### Search over pressure for a target lattice parameter c in NbSnS2 (P6_3/mmc)

The following runs, performed with PET-OMAD-S in UPET, seek the pressure that brings the lattice parameter c of NbSnS2 (P6_3/mmc) to 17.0540 Å, with a tolerance of 0.0100 Å. Calculations are available only at the following settings: 0, 1.5, 3, 4.5 and 6 GPa.

The first run, at 3 GPa, gives 17.1240 Å. So far the result is too high. It is known that pressure usually shortens the lattice parameters. The search therefore moves to 6 GPa, which yields 16.9997 Å.

A linear estimate based on the last two results places the target near 4.7 GPa. The closest setting that can be used is 4.5 GPa, and it yields 17.0587 Å. This value meets the target of 17.0540 Å within the tolerance, which concludes the search.

Each of the preceding runs appears below, listed in the order of calculation.

```
pressure (GPa)    c (Å)
3               17.1240
6               16.9997
4.5             17.0587
```